At what strain along [100] under uniaxial stress is the Fermi velocity of SrPb (Cmcm) equal to 4.37 ×10⁵ m/s, within 0.01 ×10⁵ m/s? We answer with PBEsol runs in VASP. The available settings are limited to -1, 0, +1 and +2 %.

The first run, at 0 %, gives 4.47 ×10⁵ m/s.

The value is above the target, but one point gives no direction. A second run at +2 % gives 4.37 ×10⁵ m/s. This meets the target: at +2 % the value is 4.37 ×10⁵ m/s, after two runs.